Calculations with PBEsol in VASP 6.6.1 determine which biaxial strain in the (111) plane brings the strain normal to the plane of CdTe (zinc blende) to 0.867 %, within 0.200 %. The settings at which a run can be performed are -2, -1, +1 and +2 %, and no intermediate values are available.

Run 1 is made at −2 %. Result: 1.692 %. The current value is too high. Since a crystal that is stretched in a plane usually gets thinner across it, the next run moves to +1 %, which gives −0.839 %. The last two runs define a straight line that meets the target at about −1.0 %. At −1 %, the nearest setting available, the result is 0.838 %. That lies within the tolerance, so no further run is needed. Total: three runs.